At what volume per atom does LiF (rock salt) reach a band gap of 9.41 eV, within 0.05 eV? I addressed this with a series of PBEsol+D3(BJ) calculations in the unnamed plane-wave code. Calculations can be carried out only at the following settings: 7.415, 7.569, 7.724, 7.878, 8.033 and 8.169 Å³.

The first run, at 7.878 Å³, gave 9.24 eV. With the result below the target and no direction yet known, I tried 8.169 Å³ next, which gave 8.92 eV. From a linear estimate through the last two points, the target should lie at roughly 7.72 Å³. I chose 7.724 Å³ as the nearest available setting, which gave 9.43 eV. The result agrees with the target within the tolerance, and the search was complete after three runs.